The aim was to find, among 10 films with (110) faces, a crystal with an ionisation energy of 5.82 eV within 0.10 eV. Calculations used PBE+D3(BJ) in VASP 6.6.1, one candidate after another. The crystal structures had been relaxed beforehand with PBE.

For each candidate, the band gap is known from earlier calculations, as shown in the following table.

```
candidate      crystal structure                              film  band gap (eV)
Si4SO7(110)                    –            12 Å, S at the surface           3.08
Ge5Sn5H4(110)                  –  11 Å, H-capped, H at the surface           0.33
CaO(110)               rock salt                             5.1 Å           1.36
SrCa2F6(110)                Immm                            13.0 Å           6.48
SnSeS(110)                  Imma                            10.8 Å           0.55
Na2HgO2(110)              I4/mmm                             9.8 Å           1.92
GaAs(110)            zinc blende                             6.1 Å           0.35
ZnGeP2(110)                I-42d                             7.8 Å           0.72
AlN(110)             zinc blende                             6.2 Å           2.41
InAs(110)            zinc blende                             6.5 Å           0.53
```

For films with (110) faces, earlier results show that the ionisation energy is mostly higher where the band gap is larger. The search made use of this. The first calculation, for ZnGeP2(110), gives 5.32 eV. To raise the result, we chose CaO(110), whose band gap is larger (1.36 eV). This gives 3.26 eV. The result for CaO(110) moved away from the target, against the rule of thumb. The band gap is not all that counts. To raise the result, we chose Si4SO7(110), whose band gap is larger (3.08 eV). This gives 7.11 eV. A straight line through the last two results puts the target at a band gap of about 2.50 eV. Of the remaining candidates, AlN(110) comes nearest (2.41 eV). It gives 5.73 eV. Its value matches 5.82 eV within the tolerance, so this crystal is the one we looked for.